Which of the 14 crystals that contain zirconium reaches a maximum zone-centre phonon frequency without LO shift of 644.8 cm⁻¹, within 30.0 cm⁻¹? The candidates are calculated in turn with PET-MAD-S 1.6, using UPET. For each candidate, the mean nearest-neighbour distance has already been calculated. These values are collected in the following table.

```
candidate	structure	mean nearest-neighbour distance (Å)
Zr2SiAs	Pmn2_1	2.719
ZrNb3WC5	R3m	2.231
Zr3CN	R-3	2.274
ZrC	rock salt	2.362
ZrO2	rutile	2.105
YZrHCl	R3m	2.438
ZrSiC2	R3m	1.973
ZrGa2Cu	P4/nmm	2.660
Zr2Ti3	Cm	2.923
ZrZn3	Fm-3m	2.748
ZrNbGe4	F222	2.682
ZrMoO5	Pm	1.880
ZrWC	P3m1	2.190
Zr10AlGaSi6	P-31m	2.747
```

Earlier results for crystals that contain zirconium show that those with a larger mean nearest-neighbour distance mostly have a lower maximum zone-centre phonon frequency without LO shift. This guides the choice of the next candidate.

For ZrO2, taken first, the result is 775.1 cm⁻¹. The value is above the target, which points to a larger mean nearest-neighbour distance. Accordingly, Zr3CN (mean nearest-neighbour distance 2.274 Å) is calculated and gives 574.5 cm⁻¹. From the last two results, a linear estimate places the target near a mean nearest-neighbour distance of 2.215 Å. ZrNb3WC5, with 2.231 Å, is the nearest candidate left and gives 637.6 cm⁻¹. Since this is within the tolerance, this crystal is the one that was looked for.